Calculations with r2SCAN in the unnamed plane-wave code are used to find a pressure for ZrRu (CsCl type). At that setting, the density should equal 9.412 g/cm³ within 0.020 g/cm³. Only the settings 0, 2, 4, 6 and 8 GPa can be computed. Values between them are not available.

The first run, at 0 GPa, gives 9.218 g/cm³.

The current value is too low. We recall that pressure raises the density. This points to 2 GPa as the next setting, and the calculation gives 9.312 g/cm³.

A straight line through the last two runs reaches the target at about 4.1 GPa. The nearest available setting is 4 GPa. It gives 9.405 g/cm³.

The target of 9.412 g/cm³ is thus met. The search required three runs.